The pressure at which Ni3PtSi3Ge (Pm) reaches a set lattice parameter b

The task is to find the pressure at which the lattice parameter b of Ni3PtSi3Ge (Pm) reaches 3.34 Å, within 0.01 Å. Calculations with PET-OMat-S in UPET answer this. Calculations are available only at 0, 3, 6 and 9 GPa.

The search starts at 3 GPa. The result is 3.39 Å. A result that is too high calls for a change of setting. The change is chosen because pressure usually shortens the lattice parameters. 6 GPa is taken next. It yields 3.36 Å.

A straight line through the last two runs reaches the target at about 8.0 GPa. The nearest available setting is 9 GPa. It gives 3.34 Å. The target of 3.34 Å is reached within the tolerance. The search ends after three runs.

The following table repeats the runs from the text. Their order matches the order in which they were made.

```
pressure (GPa)  b (Å)
3                3.39
6                3.36
9                3.34
```